Among 14 crystals that contain zinc, I looked for one with a minimum direct gap of 1.129 eV (within 0.090 eV), calculating candidates one by one with LDA in VASP 6.6.1. The volume per atom of each candidate is known from earlier calculations and is listed below.

| candidate | volume per atom (Å³) |
|---|---|
| MgZnCdHg3Te6 (P1) | 32.123 |
| Zn4Si3GeP8 (P-4) | 18.600 |
| ZnCdSeS (R3m) | 22.833 |
| ZnCdHgS3 (Imm2) | 22.359 |
| ZnAg2GeS4 (I-4) | 20.232 |
| Zn3SeS2 (Cc) | 19.621 |
| MgZn4CdS6 (R3m) | 20.023 |
| Mg3Zn5S8 (Pm) | 19.841 |
| ZnCd3Se4 (Cm) | 25.858 |
| MgZn4SeS4 (R3m) | 19.883 |
| ZnSnN2 (P2_1/c) | 13.698 |
| Mg2ZnCdO4 (P4/mmm) | 10.322 |
| MgZnTe2 (P-4m2) | 29.747 |
| MgZnGe2O6 (R3) | 9.580 |

The choice of the next candidate is guided by earlier results for crystals that contain zinc, in which a larger volume per atom mostly coincided with a smaller minimum direct gap. Starting with ZnCd3Se4, the result is 0.507 eV. Since the result is below the target, I chose a crystal with a smaller volume per atom, namely ZnCdHgS3 (22.359 Å³), which gave 0.565 eV. The value is too low. Moving to a smaller volume per atom, the next candidate was Zn4Si3GeP8, with 18.600 Å³, and it gave 1.159 eV. With this result, the crystal sought has been found, after three runs.